Question: which biaxial strain in the (100) plane gives Fe2CoPd5 (P4/mmm) a density of 10.558 g/cm³, to within 0.020 g/cm³? Runs with UPET at the PET-OMat-S level settle it. The possible settings are -1.5, -0.75, 0, +0.75 and +1.5 %, and no others.

First result: 10.340 g/cm³, at 0 %. Because stretching a crystal usually lowers its density, a result that is too low points to -1.5 %. That run gives 10.547 g/cm³. That matches 10.558 g/cm³ within tolerance, so the search stops here, after two runs.